**Selection from crystals of space group R-3m that contain germanium by elastic constant C33**

The aim was to find which of 11 crystals of space group R-3m that contain germanium had an elastic constant C33 of 68.06 GPa, within 10.00 GPa. The elastic constant C33 was calculated for one candidate at a time with PET-OMat-S in UPET. Each candidate's volume per atom, known from previous calculations, is shown in the table below.

| candidate | volume per atom (Å³) |
|---|---|
| CoNiSi2Ge2 | 14.1 |
| Li4InAuGe2 | 16.2 |
| Zr2Si3GeN8 | 10.6 |
| Ge4SnSe3S2 | 22.6 |
| Pt4GeSe5 | 19.1 |
| Co3Ge2Se2 | 15.1 |
| GeB4 | 9.6 |
| Ge5SnN8 | 10.8 |
| Zr3Ge3N8 | 12.2 |
| Ac4MgHgGe2 | 31.6 |
| ZrTaGe2 | 19.3 |

Earlier results for crystals of space group R-3m that contain germanium showed that those with a larger volume per atom mostly had a lower elastic constant C33. This guided the choice of candidates.

1. The first candidate was Pt4GeSe5, with an elastic constant C33 of 114.30 GPa.
2. Since the value exceeded the target, Ge4SnSe3S2, with its larger volume per atom of 22.6 Å³, was taken next, giving 80.36 GPa.
3. The result was too high. Next came Ac4MgHgGe2, with a larger volume per atom of 31.6 Å³, which gave 66.56 GPa.

That result was within the tolerance, and the search among the crystals ended with this one.